### Finding the strain along [100] under uniaxial stress that gives ZnBe3SeO3 (Pm) a chosen volume per atom

For ZnBe3SeO3 (Pm), we look for the strain along [100] under uniaxial stress at which the volume per atom equals 11.04 Å³ within 0.01 Å³. Each run uses SevenNet-0+D3(BJ) in SevenNet. The calculations cover only the settings -1.5, -0.75, 0, +0.75 and +1.5 %.

The search opens with a run at 0 %. It yields 11.11 Å³. The value so far is too high. Since stretching a crystal usually gives it more volume, the next run moves to -1.5 %, which gives 11.04 Å³. The value falls within the tolerance, which concludes the search.